Screening of crystals of space group R3c by band gap

This section searches 10 crystals of space group R3c for a band gap of 4.632 eV, with a tolerance of 0.100 eV. Each candidate is calculated in turn with AM05 using VASP 6.6.1. The geometries had been optimized with r2SCAN prior to the calculations reported here. The table below lists each candidate together with its mean atomic mass, which is known beforehand.

```json
[
  {"candidate": "LiNbO3", "mean atomic mass (u)": 30},
  {"candidate": "Cu3PS3", "mean atomic mass (u)": 45},
  {"candidate": "Ag3PS3", "mean atomic mass (u)": 64},
  {"candidate": "ScBiO3", "mean atomic mass (u)": 60},
  {"candidate": "ScInO3", "mean atomic mass (u)": 42},
  {"candidate": "AlBiO3", "mean atomic mass (u)": 57},
  {"candidate": "Au3PS3", "mean atomic mass (u)": 103},
  {"candidate": "Ag3AsO3", "mean atomic mass (u)": 64},
  {"candidate": "YScO3", "mean atomic mass (u)": 36},
  {"candidate": "ScAlO3", "mean atomic mass (u)": 24}
]
```

Within crystals of space group R3c, earlier results link a higher mean atomic mass to a smaller value of band gap in most cases. The candidates are chosen accordingly. The first candidate is ScBiO3, with a band gap of 3.138 eV. To raise the value, the next candidate is YScO3, with a lower mean atomic mass of 36 u. Its result is 4.535 eV. This crystal fulfils the condition, which concludes the search.